Which of the 11 crystals that contain arsenic has an effective electron mass of 0.15 mₑ, give or take 0.02 mₑ? I checked one candidate at a time with r2SCAN calculations in GPAW 26.7.0.

Earlier calculations already give the minimum direct gap of every candidate, listed below.

| candidate | minimum direct gap (eV) |
|---|---|
| LiAsO3 (R-3) | 4.660 |
| AlIn3AsP3 (P3m1) | 1.071 |
| Ga6SbAs5 (P31m) | 0.606 |
| MgSiAs2 (I-42d) | 1.528 |
| B3AsO6 (C2) | 5.467 |
| Sr3AlAs3 (Cmce) | 1.321 |
| Na6AsPO8 (P23) | 4.158 |
| Ga3In2As5 (Cm) | 0.457 |
| Bi3AsTe5Se (Cm) | 0.742 |
| GaBAs2 (P-4m2) | 0.962 |
| K4CdAsP (R3m) | 1.153 |

Among crystals that contain arsenic, a larger minimum direct gap has mostly gone with a larger effective electron mass in earlier results. That steered which candidate I picked next.

Starting with LiAsO3, I got an effective electron mass of 0.54 mₑ. Too high, so I picked MgSiAs2, whose minimum direct gap of 1.528 eV is smaller. Its result was 0.35 mₑ. With the result too high, Ga3In2As5 came next because of its smaller minimum direct gap (0.457 eV). It gave 0.03 mₑ. Going by a straight line through the last two results, a minimum direct gap of about 0.859 eV should hit the target. That made GaBAs2, with 0.962 eV, the next choice, and it gave 0.25 mₑ. A linear estimate from the last two results gives a minimum direct gap of about 0.732 eV. The nearest candidate still left was Bi3AsTe5Se (0.742 eV), which gave 0.15 mₑ. That puts it within the tolerance, so I stopped the search with this crystal.